Among 10 crystals that contain zirconium, one with a band gap of 0.70 eV, to within 0.04 eV, is sought. Each candidate is calculated in turn with r2SCAN+rVV10 in VASP. Before these calculations, all structures had been relaxed with PBE+D3(BJ).

Known values of the mean atomic mass for all candidates are given below.

```
candidate   structure  mean atomic mass (u)
ZrWTe2Se2        P2/m                 114.7
Zr2Se3S          P3m1                  75.2
ZrHf4S10         C2/m                  75.1
ZrHfTi2O8        Pmm2                  41.1
ZrSn4TeSe9       P3m1                  93.6
ZrS2        CdI2 type                  51.8
ZrSn3SeS7        P3m1                  62.6
Zr3Te4Se2        P3m1                 104.7
ZrSeS           P-6m2                  67.4
Zr2WMoS8           Pm                  59.9
```

Earlier data on crystals that contain zirconium show that the band gap is mostly smaller where the mean atomic mass is higher. This holds for crystals that contain zirconium and directs the search.

The search starts with ZrHf4S10, which gives 1.09 eV. This is too high, so a crystal with a higher mean atomic mass is next: ZrSn4TeSe9, at 93.6 u. It gives 0.00 eV. By a straight line through the two latest results, the target lies near a mean atomic mass of 81.7 u. The nearest remaining candidate is Zr2Se3S, with 75.2 u, which gives 0.45 eV. Expected range for the mean atomic mass: 75.1 u to 75.2 u, from the results so far and the search rule. Target: 0.70 eV. No untried candidate falls inside this range. Nearest computed value: 0.45 eV, for Zr2Se3S.